At which biaxial strain in the (11-20) plane does the density of AlGaO3 (R3m) reach 4.92 g/cm³, within 0.01 g/cm³? Calculations with PBEsol in VASP 6.6.1 answer this. Values are available at -1.6, -0.8, 0, +0.8 and +1.6 %. Other settings have no entries.

We start at +0.8 %. This gives 4.97 g/cm³.

The current value is too high. The next setting is +1.6 %, because stretching a crystal usually lowers its density. The result is 4.92 g/cm³.

This matches the target of 4.92 g/cm³ within the tolerance. The search stops after two runs.